The task is to find which of 11 crystals that contain phosphorus has a longitudinal speed of sound of 4.8 km/s, give or take 0.1 km/s. Each candidate is calculated in turn with PET-OMat-S, using UPET.

Previous calculations have established the mean nearest-neighbour distance of every candidate. These values are collected in the following table.

```
candidate    structure  mean nearest-neighbour distance (Å)
Ta3Nb3AsP5          Cm                                2.546
LiPSe2          P4/mmm                                2.597
Al2Ga2AsP3        Amm2                                2.395
Ta3NbP4             C2                                2.536
GaAlP2           P-4m2                                2.383
CaZnNiP2         I-4m2                                2.516
In2SbP             R3m                                2.659
CrWPN             P3m1                                2.205
AlIn4AuAs5P         Cm                                2.557
AlGa2SbP2        I-4m2                                2.455
TaP            WC type                                2.543
```

In earlier results for crystals that contain phosphorus, the mean nearest-neighbour distance and the longitudinal speed of sound have mostly moved in opposite directions, so that a larger mean nearest-neighbour distance meant a lower longitudinal speed of sound. The search follows this trend. The first candidate is In2SbP, whose longitudinal speed of sound comes out at 3.7 km/s. The last result lies below the target, which calls for a smaller mean nearest-neighbour distance. The candidate CaZnNiP2, at 2.516 Å, yields 4.8 km/s. This is close enough to the target of 4.8 km/s, so this crystal is the one the search was looking for, found after two runs.